The question was at which biaxial strain in the (100) plane the density of Ta2MnSnO8 (C2/m) would reach 6.233 g/cm³, within 0.008 g/cm³. Calculations with PBEsol in VASP 6.6.1 were used to answer it. Calculations could be performed at 0, +0.8, +1.6 and +2.4 %, and at these settings alone.

At 0 %, the first calculation yielded 6.390 g/cm³. So far the result had been too high. It is known that stretching a crystal usually lowers its density. The search therefore moved to +0.8 %, and this gave 6.337 g/cm³. By a linear estimate through the last two points, the target lay at about +2.37 %. At +2.4 %, the nearest setting that could be used, the result was 6.230 g/cm³. This lay within the tolerance of the target, and the search ended there after three runs.

The runs described above are listed in the table below in the order in which they were carried out.

| strain (%) | density (g/cm³) |
|---|---|
| 0 | 6.390 |
| 0.8 | 6.337 |
| 2.4 | 6.230 |